### Screening crystals of space group P-6m2 for a required maximum zone-centre phonon frequency without LO shift

Using PET-MAD-S 1.6 in UPET, we calculate the maximum zone-centre phonon frequency without LO shift of 8 crystals of space group P-6m2 one by one until we find a value within 10.0 cm⁻¹ of 258.3 cm⁻¹. The table below lists the bulk modulus of each candidate, taken from earlier calculations.

```
candidate  bulk modulus (GPa)
Ta2WN3                    280
W2SiGe                    218
La2VMoN4                  194
TaWMo2C4                  262
TaRuWC                    280
ZrTi7S8                   121
Ca2Cu2AsP                  69
ZnCdPF                     74
```

For crystals of space group P-6m2, previous results indicate that the maximum zone-centre phonon frequency without LO shift mostly rises with the bulk modulus: a higher bulk modulus tends to mean a higher maximum zone-centre phonon frequency without LO shift. The choice of candidate follows this trend.

First up is TaWMo2C4, with a calculated maximum zone-centre phonon frequency without LO shift of 738.0 cm⁻¹. Too high. We move to a crystal with a lower bulk modulus, namely Ca2Cu2AsP (69 GPa), which gives 259.1 cm⁻¹. Ca2Cu2AsP meets the target with 259.1 cm⁻¹.